**A screen of films that contain magnesium for a chosen electron affinity**

Goal: an electron affinity of 1.3 eV, within 0.1 eV. Candidates: 12 films that contain magnesium. Method: r2SCAN in VASP 6.6.1, one candidate per run. Before these calculations, the structures had been relaxed with PBE.

Each candidate's band gap has been calculated before. The values are listed below.

```
candidate	crystal structure	film	band gap (eV)
MgTe(10-10)	wurtzite	16.0 Å	3.0
MgTiO3(001)	C2/m	17.8 Å	2.5
MgO(001)	rock salt	8.5 Å	4.2
CaMgS2(10-10)	R-3m	6.7 Å	2.3
MgHfN2(110)	I-42d	8.6 Å	1.6
MgSiSb2(010)	Pna2_1	13.5 Å	1.0
MgSiO3(10-11)	R-3	8.0 Å	3.8
Sr2MgWO6(100)	I4/m	5.6 Å	3.0
MgS(001)	rock salt	15.7 Å	3.4
LiMgH3(11-20)	R3c	5.0 Å	3.5
MgZn2HgO4(11-20)	P3m1	8.4 Å	1.0
MgHf2O5(010)	Cmcm	10.4 Å	4.1
```

In films that contain magnesium, band gap and electron affinity mostly move in opposite directions: a larger band gap goes with a smaller electron affinity. Earlier results show this, and we use it here.

We calculate MgS(001) first. It gives 2.3 eV.

The result is above the target. Next: a crystal with a larger band gap, namely MgO(001) (4.2 eV). Result: 1.3 eV.

This is the crystal we wanted. It took two runs.